The aim was to find the pressure at which the lattice parameter a of NbW2CN2 (P3m1) reached 3.077 Å, within 0.002 Å. This was done with r2SCAN calculations in VASP. Runs could be performed only at 0, 2, 4 and 8 GPa.

The search began at 0 GPa, which gave 3.101 Å. Because pressure usually shortens the lattice parameters, and the value obtained so far was too high, the appropriate next setting was 2 GPa. It gave 3.088 Å. Drawing a straight line through the last two results placed the target near 3.7 GPa. The closest setting available was 4 GPa, and it gave 3.076 Å. This was within the tolerance, and the search ended there.